This search looks for the pressure that brings the Drude plasma energy of Ga2Pt (antifluorite) to 8.43 eV, to within 0.01 eV, using PBEsol calculations in the unnamed code. Only the settings 0, 2, 4 and 6 GPa are supported for runs.

The search starts at 0 GPa, where the result is 8.25 eV. With the first run at an end of the range and its value too low, only one direction is left to explore. The workflow continues with 4 GPa: 8.43 eV. This is within the tolerance of the target, and the search ends after two runs.